Here is how I looked for the biaxial strain in the (0001) plane that brings the mean nearest-neighbour distance of Ni4Si3Ge (R3) to 2.3647 Å, within 0.0020 Å. All runs used r2SCAN in VASP. Runs are possible at -2.4, -1.2, 0, +1.2 and +2.4 % and at no setting in between.

The first run, at -1.2 %, gave 2.3440 Å. With the current value too low, and given that stretching a crystal usually moves its atoms apart, the sensible next step was +1.2 %. It produced 2.3579 Å. A straight line through the last two runs reaches the target at about +2.4 %. The nearest setting available is +2.4 %, which gave 2.3656 Å. With that, the target of 2.3647 Å is met within the tolerance, and the search is done.